## Finding the biaxial strain in the (001) plane that gives Co2NiPt3 (C2/m) a chosen mean nearest-neighbour distance

We look for the biaxial strain in the (001) plane at which Co2NiPt3 (C2/m) has a mean nearest-neighbour distance of 2.6067 Å, within 0.0010 Å, using PET-OMat-S in UPET 0.3.1. We can run the calculations at -1.5, -1, -0.5 and 0 %, and at no other settings.

Starting at 0 %, we get 2.6097 Å. So far the result is too high, and stretching a crystal usually moves its atoms apart. That points to -0.5 % as the next setting. It gives 2.6045 Å. The target of 2.6067 Å lies between the results for -0.5 % and 0 %, which are neighbours among the available settings. Neither is within the tolerance, so the search ends without a match. -0.5 % comes closest, at 2.6045 Å, and linear interpolation puts the target near -0.29 %.